# Target substitution energy in point defects in crystals that contain germanium: a candidate search

The question is which of 15 point defects in crystals that contain germanium has a substitution energy of 1.62 eV, within 0.20 eV. The substitution energy is calculated for one candidate at a time with PBEsol in Quantum ESPRESSO 7.5.

The following table lists the previously calculated change in volume per atom of each candidate.

| candidate | crystal structure | defect | change in volume (%) |
|---|---|---|---|
| MgGa2GeN4 | Pmm2 | Bi-doped, +2% biaxial strain in the (001) plane, cell of 32 atoms | 2.880 |
| GeSnO4 | Cmmm | Bi-doped, cell of 24 atoms | 6.840 |
| Si2GeN4 | Cc | C-doped, cell of 28 atoms | 1.166 |
| SiGe5N8 | Pm | B-doped, cell of 28 atoms | -3.817 |
| PdIrGe | P4/nmm | Zn-doped, cell of 24 atoms | 0.628 |
| Ru4Si3Ge | R3 | Mn-doped, cell of 32 atoms | -0.765 |
| WSiGe | I4mm | Sn-doped, cell of 27 atoms | 1.786 |
| Hf2GeO6 | C222 | B-doped, cell of 36 atoms | -5.169 |
| CdGeP2 | R3m | In-doped, cell of 28 atoms | 0.750 |
| SiGe3 | P6_3mc | Ga-doped, cell of 32 atoms | -0.067 |
| SnGeSiC | P3m1 | Sb-doped, cell of 36 atoms | 0.607 |
| Si3Ge3N8 | Cc | Sb-doped, cell of 28 atoms | 3.210 |
| Si5GeN8 | Pm | Al-doped, cell of 28 atoms | 1.659 |
| Mg2Ge | antifluorite | Sb-doped, cell of 24 atoms | 2.301 |
| SiGeSn2O8 | Cmmm | Sb-doped, cell of 48 atoms | 2.547 |

The choice was guided by a trend seen in earlier results for point defects in crystals that contain germanium: a larger change in volume per atom mostly comes with a higher substitution energy. Starting with Mn-doped Ru4Si3Ge, a value of 0.49 eV is found. The value is too low. A candidate with a larger change in volume per atom, Al-doped Si5GeN8 at 1.659 %, was calculated next and yields 1.68 eV. This is therefore the crystal that was being looked for, with the target of 1.62 eV met within tolerance.